Finding the biaxial strain in the (110) plane that gives Zr2SiGeO8 (I-4m2) a chosen band gap

At which biaxial strain in the (110) plane does the band gap of Zr2SiGeO8 (I-4m2) reach 5.96 eV, within 0.01 eV? Calculations with r2SCANh in the unnamed plane-wave code answer this. All structures had first been relaxed, using r2SCAN. The choice is limited to -1, 0, +1 and +2 %, since runs are possible only there.

At 0 %, the first run gives 6.18 eV. A second run is needed to find the direction, as the value is too high. At +1 % it gives 6.08 eV.

A linear estimate from the last two runs puts the target near +2.2 %. The closest available setting is +2 %, which gives 5.96 eV. This is within the tolerance, so the search ends after three runs.